A crystal with the wanted formation energy among crystals that contain manganese

Question: which of 11 crystals that contain manganese reaches a formation energy of -0.3926 eV/atom, to within 0.0400 eV/atom? Candidates are run one after another with LDA in SIESTA. Here is the mean nearest-neighbour distance for each candidate, taken from earlier calculations.

```
candidate          mean nearest-neighbour distance (Å)
VMnPN (Cc)                                       1.976
BaMnPb2 (I4/mmm)                                 3.020
Mn2TeSe (P-6m2)                                  2.617
RbMn2AsSe (I-4m2)                                2.543
MgMnTe2 (P3m1)                                   2.696
Mn3Pt2Re3 (P-6m2)                                2.534
V2MnNiO7 (C2)                                    1.760
Mn2CrSi (Heusler)                                2.383
Mn2ZnAu (P4/mmm)                                 2.605
MnReS4 (P-1)                                     2.267
Mn2MoSi (Heusler)                                2.467
```

Among crystals that contain manganese, a larger mean nearest-neighbour distance has mostly gone with a higher formation energy in earlier results, and the search uses that as a guide. The first candidate is Mn3Pt2Re3, with a formation energy of -0.1806 eV/atom. That is too high, so next comes a crystal with a smaller mean nearest-neighbour distance: Mn2MoSi, at 2.467 Å. It gives -0.3606 eV/atom. That fits, so the search stops with this crystal.